Finding the biaxial strain in the (001) plane at which ZnHgTeSe (Pmm2) reached a chosen mean nearest-neighbour distance

The task was to find the biaxial strain in the (001) plane that brought the mean nearest-neighbour distance of ZnHgTeSe (Pmm2) to 2.6281 Å, within 0.0020 Å. Each run was a PBE calculation done in GPAW 26.7.0. We restricted ourselves to 0, +1.5, +3 and +4.5 %, because no calculations could be carried out at any other setting.

We began with a run at 0 %, which gave 2.6154 Å.

At this point the value was too low. We knew that stretching a crystal usually moves its atoms apart, so we chose +1.5 % as the next setting, on the side that this pointed to. It gave 2.6276 Å. The value lay within the tolerance, and the search was complete after two runs.